Selecting from crystals that contain arsenic by their elastic constant C44

Which of 9 crystals that contain arsenic has an elastic constant C44 of 26.5 GPa, within 1.0 GPa? We calculate the elastic constant C44 for one candidate at a time with PBE+D3(BJ) in the unnamed code.

Before starting, we gather the formation energies of the candidates from earlier calculations, as shown in the table below.

```
candidate	structure	formation energy (eV/atom)
LuTlAsCl	R3m	-1.1647
Ge3As4	P-43m	0.0245
BiAsTe2Se	R3m	-0.1650
Al4B4AsP3N4	P-6m2	-0.3748
TiAsCl	P3m1	-0.9239
Cd2AsCl	R3m	-0.3412
Si3As4	P-43m	-0.0070
CaAsTe3	R-3	-0.5131
As4Te3S3	R3m	-0.1130
```

For crystals that contain arsenic, earlier results suggest that the elastic constant C44 is mostly higher where the formation energy is higher. We let this guide the search.

1. The first candidate is Si3As4, and its elastic constant C44 comes out as 52.7 GPa.
2. To bring the result down, we choose CaAsTe3, whose formation energy is lower at -0.5131 eV/atom. The calculation gives 14.4 GPa.
3. Going by a linear estimate through the last two results, the target lies at a formation energy near -0.3532 eV/atom. Among the remaining crystals, Cd2AsCl is closest with -0.3412 eV/atom, and it gives 5.0 GPa.
4. Cd2AsCl takes us further from the target, which the rule of thumb does not predict. The formation energy alone does not decide the outcome, so the search goes on. To bring the result up, we choose As4Te3S3, whose formation energy is higher at -0.1130 eV/atom. The calculation gives 26.3 GPa.

So this is the crystal in question, and no further candidates need to be checked.